The target is a maximum zone-centre phonon frequency without LO shift of 300.3 cm⁻¹, with a tolerance of 10.0 cm⁻¹. There are 13 crystals that contain gold to choose from. We calculate them one at a time, with PBEsol in VASP.

The next table shows one known value per candidate. It is the mean nearest-neighbour distance, taken from earlier calculations.

```
candidate,structure,mean nearest-neighbour distance (Å)
InCuAuSn,P3m1,2.6628
InCu2Au,F-43m,2.7086
AuPd,CsCl type,2.7370
Au4PF,P-43m,2.2012
LiCdAuSn,F-43m,2.8994
AgAu2N,P4/mmm,2.1112
InAu2Pd,P4/mmm,2.8708
Li2AuSn,F-43m,2.7872
Al3AuAs2Se2,P-4m2,2.4608
Au2Pb,cubic Laves,2.9728
AuPdSnSb,P3m1,2.7522
In3AuAs2Se2,P-4m2,2.6080
InNiAu2,I-4m2,2.8308
```

We can use earlier results for crystals that contain gold. In these, a larger mean nearest-neighbour distance usually comes with a lower maximum zone-centre phonon frequency without LO shift. So the mean nearest-neighbour distance helps us choose. We start with Li2AuSn. The calculation gives 345.2 cm⁻¹. The target is lower than this. We move to a crystal with a larger mean nearest-neighbour distance. That is InAu2Pd, at 2.8708 Å. The result is 164.9 cm⁻¹. A straight line through the last two results puts the target at a mean nearest-neighbour distance of about 2.8080 Å. Of the remaining candidates, InNiAu2 comes nearest (2.8308 Å), and it gives 167.9 cm⁻¹. This search ends without finding the wanted crystal. The results so far narrow the mean nearest-neighbour distance down to a range. The search rule narrows it in the same way. That range runs from 2.7872 Å to 2.8308 Å. No untried candidate has a mean nearest-neighbour distance inside it. The closest we came was Li2AuSn, at 345.2 cm⁻¹.